The question is which of 17 crystals that contain phosphorus has an estimated Vickers hardness of 5.2 GPa, within 0.3 GPa. We calculate the estimated Vickers hardness with r2SCAN in GPAW 26.7.0, one candidate at a time.

Earlier calculations give us the bulk modulus for each candidate. They are collected here:

```
candidate,structure,bulk modulus (GPa)
GaIn2AsP2,Imm2,71.0
GaP,Pa-3,84.5
InP,zinc blende,69.1
In2AsP,P3m1,63.6
GaP,zinc blende,90.4
In4AsP3,Pm,66.3
Ga3SbP2,I-4m2,75.1
GaBP2,P-4m2,121.1
In3As2P,I-4m2,61.6
AlGa2SbP2,P3m1,74.9
Ga2In2AsP3,Amm2,74.8
GaP,R-3m,82.2
AlIn3P4,P-43m,74.0
Al4As3P,P-4m2,79.8
Al3InP4,P-43m,85.9
Al3Ga3As5P,P3m1,77.8
B2AsP,P-4m2,156.3
```

Among crystals that contain phosphorus, a higher bulk modulus has mostly gone with a higher estimated Vickers hardness in earlier results, so we can use the bulk modulus as a guide.

1. For the first run we take Al4As3P and get 7.0 GPa.
2. The result is above the target, so we pick a crystal with a lower bulk modulus, namely GaIn2AsP2 at 71.0 GPa, and get 5.8 GPa.
3. The linear estimate says a bulk modulus of about 66.6 GPa. The best match left is In4AsP3, with 66.3 GPa, and it comes out at 5.0 GPa.

So this crystal is the match, and the search ends after three runs.